I want to find, among 12 films with (100) faces, one with a net spin moment per atom of 0.21 μB, within 0.05 μB. I compute the candidates one after another with LDA in SIESTA.

For each candidate the density of states near the Fermi level is available from earlier calculations and is listed here.

\begin{tabular}{lrrr}
\hline
candidate & crystal structure & film & DOS within 0.2 eV of the Fermi level (states/eV per atom) \\
\hline
FeNi(100) & Pmmn & 5.0 Å & 1.31 \\
Fe2CoNi2Pt(100) & – & 12 Å, Pt at the surface & 1.20 \\
HfCo2Ni2W(100) & – & 8 Å, Co at the surface & 1.05 \\
LiFe2AgAs2(100) & – & 8 Å, Ag at the surface & 0.77 \\
Fe2CoNi2Rh(100) & – & 12 Å, Rh at the surface & 1.38 \\
Mn3P2Te(100) & – & 8 Å, Te at the surface & 0.82 \\
LiCdFe2As2(100) & – & 8 Å, Cd at the surface & 0.70 \\
VO2(100) & rutile & 6.8 Å & 0.48 \\
HfFe2Ni2W(100) & – & 8 Å, Fe at the surface & 1.14 \\
Ni3AuPt(100) & – & 8 Å, Au at the surface & 1.57 \\
Ni6Pt(100) & C2/m & 9.9 Å & 1.71 \\
TiRuO4(100) & Cmmm & 6.5 Å & 0.65 \\
\hline
\end{tabular}

In earlier results for films with (100) faces, the ones with a higher density of states near the Fermi level have mostly shown a larger net spin moment per atom. This guides which candidate I try next.

My first calculation is for Fe2CoNi2Rh(100). It gives 1.05 μB.

Since the result exceeds the target, I choose LiFe2AgAs2(100), with a lower density of states near the Fermi level of 0.77 states/eV per atom. It yields 0.48 μB.

Linear estimate from the last two results: the target at a density of states near the Fermi level near 0.48 states/eV per atom. The closest remaining candidate is VO2(100), with 0.48 states/eV per atom, and it yields 0.23 μB.

VO2(100) meets the target of 0.21 μB with 0.23 μB. The search took three runs.